## Screening crystals that contain bromine by formation energy

Among 10 crystals that contain bromine, I search for a formation energy of -0.5688 eV/atom within 0.0400 eV/atom, using LDA in GPAW for one candidate after another.

The mean nearest-neighbour distance of each candidate is known from earlier calculations and is listed below.

```
candidate      structure  mean nearest-neighbour distance (Å)
Cs2Cd2I3Br3         R-3m                                3.013
Mg2PBr               R3m                                2.467
Ca4SiI2Br2         P-42m                                2.935
Mg2BiBr              R3m                                2.746
TaAsBr             P-3m1                                2.598
Zn2PBr             P-6m2                                2.449
Y3C2Br             P-3m1                                2.513
Ga2AsBr           Pmn2_1                                2.454
Cs2Ge2I2Br3Cl         P1                                2.847
K2IBr               C2/m                                3.246
```

Earlier results for crystals that contain bromine show that those with a larger mean nearest-neighbour distance mostly have a lower formation energy. I used this to choose among the candidates.

Starting with Zn2PBr, I obtain a formation energy of -0.1720 eV/atom. Too high, so next comes TaAsBr with a larger mean nearest-neighbour distance of 2.598 Å, giving -0.5500 eV/atom. This crystal meets the target of -0.5688 eV/atom, which ends the search.